Target: a band gap of 1.24 eV for CdSe (zinc blende), within 0.03 eV. The setting varied is thickness of a film with (110) faces, and each run is carried out with LDA in GPAW 26.7.0. Before these calculations, all structures had been relaxed with PBEsol. Only the settings 4.3, 6.5, 8.6 and 10.8 Å are available for runs in this workflow.

Starting at 10.8 Å gives a value of 1.08 eV. With the first run at the limit of the range giving too low a value, the remaining settings all lie on one side of it. Of these, 6.5 Å is taken next. The result is 1.34 eV. With the target bracketed by 6.5 Å and 10.8 Å, the search continues at 8.6 Å. The result is 1.23 eV. This lies within the tolerance, so the search ends.